This section looks for the share of Cd replaced by Mg at which the mean nearest-neighbour distance of CdS (zinc blende) is 2.446 Å, within 0.004 Å. All runs use SCAN in GPAW 26.7.0. Calculations can be carried out only at the following settings: 0, 25, 50, 75 and 100 %.

At 0 %, the first run gives 2.536 Å.

With the first run at the end of the available range and its result too high, all remaining candidates lie on one side. 25 % is tried next and gives 2.483 Å.

Using a straight line through the last two runs, the estimate is about 42 %. The nearest setting, 50 %, yields 2.470 Å.

Drawing a straight line through the last two results points to about 96 %. At 100 %, the nearest setting available, the result is 2.448 Å.

That result lies within the tolerance, so the search stops here after four runs.